Which of these 12 crystals that contain titanium has a formation energy of -0.11 eV/atom, within 0.02 eV/atom? We find out by calculating formation energy for one candidate after another with PET-MAD-S 1.6 in UPET.

The table below collects the mean nearest-neighbour distance of the candidates, as found in earlier calculations.

| candidate | structure | mean nearest-neighbour distance (Å) |
|---|---|---|
| TiNb2Si6 | C222 | 2.55 |
| TiNbSiC | R3m | 2.28 |
| Ti3Mo5 | C2/m | 2.69 |
| HfTiMoSi6 | P2 | 2.54 |
| TiVSiGe | Pm | 2.53 |
| HfTiAsC | P3m1 | 2.33 |
| TiZnSeC | Pmm2 | 2.13 |
| Cs2TiF6 | P-3m1 | 2.15 |
| HfTiCu2Ge2 | Cmcm | 2.56 |
| Ti3VB4 | Pm | 2.06 |
| Ti3Mo3Si4 | Amm2 | 2.47 |
| TiTaNb5Ru7 | Amm2 | 2.66 |

Looking at earlier results for crystals that contain titanium, we see that a larger mean nearest-neighbour distance usually comes with a higher formation energy. That tells us where to look.

First up is TiTaNb5Ru7: -0.36 eV/atom.

Since the result is below the target, we pick Ti3Mo5 with its larger mean nearest-neighbour distance of 2.69 Å. That gives -0.12 eV/atom.

So the search stops here: this crystal is the one, found after two runs.